## Target mean nearest-neighbour distance for WMoTe3Se (P3m1): search over biaxial strain in the (0001) plane

For WMoTe3Se (P3m1), the biaxial strain in the (0001) plane giving a mean nearest-neighbour distance of 2.6659 Å within 0.0007 Å is located by calculations with rev-vdW-DF2 in VASP. Runs can be performed at -2.25, -1.5, -0.75 and 0 %, and at no other setting.

The first run, at 0 %, gives 2.6751 Å.

It is known that stretching a crystal usually moves its atoms apart. As the value was too high, the search moved to -0.75 %, and the result was 2.6705 Å.

The linear estimate from the last two runs is about -1.50 %. The run is made at -1.5 %, the nearest available setting, and gives 2.6660 Å.

The result agrees with the target of 2.6659 Å within the tolerance, so no further runs were made.